## Debye temperature of BaCd (CsCl type) as a function of share of Cd replaced by Zn

We search for the share of Cd replaced by Zn that brings the Debye temperature of BaCd (CsCl type) to 159.53 K ± 1.00 K, using PBEsol in Quantum ESPRESSO. The accessible settings are limited to 0, 33.3, 66.7 and 100 %.

Starting from 33.3 % gives 166.65 K. The value is above the target. To see the direction of change, the next run is at 100 %, which gives 186.75 K. A straight line through the two latest results crosses the target at roughly 10 %. With 0 % as the nearest available setting, the run gives 159.74 K. That matches the target of 159.53 K within the tolerance, and the search stops here.